Candidates: 11 crystals of three elements. Wanted: a refractive index of 2.816, tolerance 0.040. The refractive index is computed candidate by candidate with PBEsol in VASP 6.6.1.

Earlier calculations give the minimum direct gap for every candidate. These values are listed here.

| candidate | minimum direct gap (eV) |
|---|---|
| ScInN2 (I-42d) | 2.312 |
| Al3As2P (Imm2) | 1.458 |
| CaHfO3 (cubic perovskite) | 3.939 |
| AlAuS2 (R-3m) | 2.004 |
| NaLiH2 (P4/mmm) | 3.757 |
| LuAl3N4 (P3m1) | 2.868 |
| NaAgBr2 (R-3m) | 2.103 |
| TiCO4 (F-43m) | 3.820 |
| BaMg2P2 (P-3m1) | 1.705 |
| Mg2ZnO3 (I4/mmm) | 3.318 |
| Mg2SeS (Pmn2_1) | 2.724 |

For crystals of three elements, earlier results link minimum direct gap and refractive index. A larger minimum direct gap mostly means a lower refractive index. The next candidate is chosen on that basis.

LuAl3N4 is calculated first. It gives 2.350. That is too low. Next comes a crystal with a smaller minimum direct gap: AlAuS2, at 2.004 eV. It gives 2.843. This crystal fits. The search is complete after two runs.